This entry finds the biaxial strain in the (10-10) plane at which the mean nearest-neighbour distance of AlH3 (R-3c) reaches 1.709 Å, within 0.001 Å. Calculations with r2SCAN in VASP supply each value. Only the settings -1, 0, +1 and +2 % are available for this search.

The first run, at 0 %, gives 1.706 Å.
So far the result is too low, and stretching a crystal usually moves its atoms apart. The next run therefore uses +1 % and yields 1.709 Å.
The value falls within the tolerance of the target, which ends the search.